## The formation energy of crystals of space group Amm2 and a search for a target value

The question is which of 11 crystals of space group Amm2 has a formation energy of -0.6450 eV/atom, within 0.0500 eV/atom. The formation energy is calculated for one candidate at a time, with r2SCAN in VASP. Earlier calculations give the mean nearest-neighbour distance of each candidate. The table lists them.

```
candidate,mean nearest-neighbour distance (Å)
In8As5P3,2.592
Zr2HfVO8,1.989
Pb7C,2.707
ZnCuSn4O10,2.000
In5PS4Cl2,2.569
WMoS3O,2.205
TaW2MoP4,2.468
Ga4Sb3As,2.562
Li4TeSeO8,1.803
K2PdBr3Cl,2.644
Ti3NbSi8,2.492
```

For crystals of space group Amm2, earlier results link mean nearest-neighbour distance and formation energy. When the mean nearest-neighbour distance is larger, the formation energy is mostly higher as well. This guides the search. Zr2HfVO8 is the first candidate. It gives a formation energy of -3.4218 eV/atom. This is below the target. A larger mean nearest-neighbour distance should help. Pb7C has a mean nearest-neighbour distance of 2.707 Å, and its result is 0.4774 eV/atom. Drawing a straight line through the two latest results gives a mean nearest-neighbour distance of about 2.500 Å. The nearest candidate left is Ti3NbSi8, with a mean nearest-neighbour distance of 2.492 Å. Its result is -0.5102 eV/atom. A linear estimate from the last two results points to a mean nearest-neighbour distance of about 2.463 Å. The closest remaining candidate is TaW2MoP4, with 2.468 Å. Its result is -0.6377 eV/atom. With -0.6377 eV/atom, TaW2MoP4 lies within the tolerance. The search ends after four runs.